# Searching among crystals of space group Cm that contain phosphorus for a given bulk modulus

We have 16 crystals of space group Cm that contain phosphorus and want one with a bulk modulus of 70.96 GPa, allowing 1.00 GPa. Calculations with PBEsol in GPAW 26.7.0 are made for one candidate at a time. Earlier calculations give the following values of formation energy for the candidates.

| candidate | formation energy (eV/atom) |
|---|---|
| In4AsP3 | -0.2077 |
| AlIn2Sb2P | -0.1540 |
| Al2InSbP2 | -0.3082 |
| In4SbAsP2 | -0.1490 |
| Al6As5P | -0.4539 |
| In3SbAsP | -0.1507 |
| In6AsP5 | -0.2178 |
| Al2InAsP2 | -0.4184 |
| Al6Sb3As2P | -0.2519 |
| Al6Sb3AsP2 | -0.2618 |
| Al2InBiP2 | -0.2242 |
| Zn3Al3As2PS3 | -0.6525 |
| Al2InAs2P | -0.3834 |
| Zn3Al3AsP2S3 | -0.6813 |
| TaNbP4 | -0.7945 |
| Al6AsP5 | -0.5515 |

To choose the next candidate, we use a trend seen in earlier results for crystals of space group Cm that contain phosphorus: where the formation energy is higher, the bulk modulus is mostly lower.

The search opens with In3SbAsP. Its bulk modulus is 54.96 GPa. The result is below the target. We therefore try Al6Sb3AsP2, with a lower formation energy of -0.2618 eV/atom, and obtain 64.44 GPa. The last two results, joined by a straight line, reach the target at a formation energy of roughly -0.3382 eV/atom. Al2InSbP2, with -0.3082 eV/atom, is the nearest candidate left, and its result is 68.39 GPa. A linear estimate from the last two results points to a formation energy of about -0.3384 eV/atom. Of those left, Al2InAs2P is nearest at -0.3834 eV/atom. It gives 71.09 GPa. This is the crystal we were looking for, and the search ends here after four runs.